The search described here concerns the number of layers at which the band gap of ZrS2 (CdI2 type) attains 0.955 eV, allowing a deviation of 0.010 eV. It relies on calculations with LDA, run in SIESTA. Structural relaxation preceded these calculations and was performed with r2SCAN+D3(BJ). Results can be obtained at 1, 2, 3 and 5 layers, and at no other settings.

At 1 layer, the first run produces a value of 1.063 eV. A result above the target at the outermost setting leaves only one direction open for the search. The calculation proceeds to 2 layers, which gives 0.991 eV. Although the previous step moved toward the target, it fell short. The search continues further at 5 layers, which yields 0.845 eV. Since the runs at 2 layers and 5 layers enclose the target, a setting between them, 3 layers, is chosen next. It yields 0.961 eV. The value falls within the accepted tolerance, which brings the search to an end after four runs.